Finding the right band gap among crystals of space group Cmc2_1

We looked among 11 crystals of space group Cmc2_1 for one whose band gap came to 2.3 eV, within 0.2 eV, calculating one candidate after another with r2SCAN+D3(BJ) in VASP. For each candidate, the mean nearest-neighbour distance was known from previous calculations. These values are collected in the following table.

```
candidate  mean nearest-neighbour distance (Å)
GaInSeS2                                 2.353
In2S3                                    2.480
Mg3TeSe2                                 2.597
SiP                                      2.256
AlB2N3                                   1.627
ScHO2                                    1.536
AlHO2                                    1.435
H2O                                      0.996
ZrGeTe4                                  2.732
HCl                                      1.301
LiSi2N3                                  1.763
```

Previous calculations on crystals of space group Cmc2_1 had shown a tendency for the band gap to be smaller when the mean nearest-neighbour distance was larger. That tendency guided which candidate came next.

The search began with LiSi2N3, which gave 5.8 eV. That was too high, so the next candidate had a larger mean nearest-neighbour distance: Mg3TeSe2, with 2.597 Å. It gave 3.2 eV. The value was too high, pointing to a larger mean nearest-neighbour distance. The next candidate, ZrGeTe4 with 2.732 Å, gave 0.5 eV. That was where the search stopped. Both the earlier results and the guiding rule pointed to a mean nearest-neighbour distance between 2.597 Å and 2.732 Å, but none of the remaining candidates sat in that window. Mg3TeSe2 had come closest, at 3.2 eV.